# Si3Ge3SnC (Cm): strain along [001] under uniaxial stress required for a given mean nearest-neighbour distance

Question: at which strain along [001] under uniaxial stress does the mean nearest-neighbour distance of Si3Ge3SnC (Cm) reach 2.2150 Å, within 0.0007 Å? Answered by calculations with PBE in GPAW. Restriction: the setting is limited to -1.2, 0, +1.2 and +2.4 %.

Starting at 0 %: 2.2058 Å.

It is known that stretching a crystal usually moves its atoms apart. With the value too low, the search moves to +2.4 %, which gives 2.2149 Å.

This is within the tolerance, and the search ends.